### Finding the share of Si replaced by Ti that gives SiO2 (P3_221) the wanted density

To find out at which share of Si replaced by Ti the density of SiO2 (P3_221) equals 2.246 g/cm³ within 0.020 g/cm³, a series of PET-OMAD-S runs was made in UPET 0.3.1. Runs exist for 0, 33.3, 66.7 and 100 % and for no other settings.

Starting at 66.7 %, we get 2.301 g/cm³. Too high so far. To see which way the value moves, we add a run at 33.3 %, which gives 2.479 g/cm³. The direction was wrong. Going the other way, the next run at 100 % gives 2.256 g/cm³. This is close enough to the target of 2.246 g/cm³, and the search ends after three runs.